Screening crystals of space group Pm by bulk modulus

For 12 crystals of space group Pm, PBE+D3(BJ) calculations in VASP determine the bulk modulus one crystal at a time until one matches 31 GPa within 1 GPa. The following table lists the formation energy for each candidate, taken from earlier calculations.

| candidate | formation energy (eV/atom) |
|---|---|
| NbInP2Br2 | -0.39 |
| Ga4Te2SeS | -0.45 |
| Hf2PS2Cl | -1.38 |
| TiPtSe2S2 | -0.79 |
| ZrTiS6 | -1.25 |
| NbAlAs2Br2 | -0.44 |
| ZnSn5O6 | -1.30 |
| GaIn3TeSe3 | -0.42 |
| GaInS2 | -0.64 |
| In4Se3S | -0.50 |
| Al4Te2SeS | -0.51 |
| ZrPtSe2S2 | -0.89 |

This trend holds for crystals of space group Pm in earlier results: as the formation energy gets higher, the bulk modulus mostly gets lower. It guides which candidate comes next.

First, we calculate NbAlAs2Br2 and obtain 21 GPa.

Too low, so we choose ZrPtSe2S2, whose formation energy is lower at -0.89 eV/atom. Its result is 43 GPa.

A straight line through the last two results puts the target at a formation energy of about -0.64 eV/atom. Among the remaining candidates, GaInS2 comes nearest (-0.64 eV/atom), and it gives 32 GPa.

This is the crystal the search looks for, so the search stops.